# Identification of a crystal with the required formation energy among crystals that contain ruthenium

The search covers 12 crystals that contain ruthenium, with a target formation energy of 0.34 eV/atom and a tolerance of 0.05 eV/atom. Calculations are made with PBE in VASP 6.6.1, one candidate at a time.

For each candidate, the known mean atomic mass is given in the following table.

| candidate | structure | mean atomic mass (u) |
|---|---|---|
| TiRu2W | P4/mmm | 108.5 |
| TiIrRu2O8 | P2/m | 47.5 |
| IrRu3O8 | Cmmm | 52.0 |
| Hf3V2In4Ru2 | Pbam | 118.1 |
| SrRuNO2 | P4/mmm | 46.9 |
| ZrRuN2 | P-6m2 | 55.1 |
| TiRu4Mo3 | Cmmm | 92.5 |
| Ru2W | cubic Laves | 128.7 |
| Co2RuO4 | Imma | 40.4 |
| Sr2RuBiO6 | P4/mmm | 58.1 |
| TiNiRuW | P4mm | 97.9 |
| MnGaPtRu | F-43m | 105.2 |

In choosing among the candidates, use is made of the observation that, for crystals that contain ruthenium, a higher mean atomic mass mostly goes with a higher formation energy.

The first candidate is ZrRuN2, with a formation energy of -0.18 eV/atom. Too low. A higher mean atomic mass is chosen next, that of TiRu4Mo3 (92.5 u), which yields -0.16 eV/atom. The result is too low. TiRu2W, whose mean atomic mass is higher at 108.5 u, follows and gives -0.25 eV/atom. The value for TiRu2W departs from the target despite the rule of thumb, indicating that the mean atomic mass is not decisive by itself. The search proceeds. Since the value is too low, Ru2W is calculated next for its higher mean atomic mass of 128.7 u. The result is 0.35 eV/atom. The search ends with Ru2W, whose value of 0.35 eV/atom meets the target of 0.34 eV/atom after four runs.